We search 15 crystals that contain tin for an effective electron mass of 0.576 mₑ, within 0.020 mₑ. Each candidate is calculated in turn with PBE in VASP 6.6.1. The crystal structures were relaxed beforehand with r2SCAN.

The band gap of each candidate is known from earlier calculations:

```
candidate   structure  band gap (eV)
HfSiGeSnO8        I-4            2.7
Ge2SnN4        P2_1/m            1.2
GeSn5N8            Pm            0.3
GeSn2N4        P2_1/m            0.6
SnSiO4           P2_1            3.2
HfGe2SnO8         I-4            2.5
MgCdSnO3         Pmm2            0.6
Mg2ZrSnO6        I4/m            2.2
HfSi2SnO8         I-4            3.1
Hf2Sn2SeS7         Cm            0.3
ZnAg2SnS4      Pmn2_1            0.4
SnSiO4           Pnc2            2.6
Ba3Ti2SnO9       Cmm2            2.4
ZnCdSnO3         Pmm2            0.5
SiSn3O8            P2            1.8
```

In earlier results for crystals that contain tin, band gap and effective electron mass mostly rise together. We pick candidates with this in mind. HfGe2SnO8 is calculated first. The effective electron mass is 0.286 mₑ. The value is below the target, so we pick a larger band gap. SnSiO4 (P2_1) has 3.2 eV and gives 0.587 mₑ. This crystal matches the target. No further candidates are needed.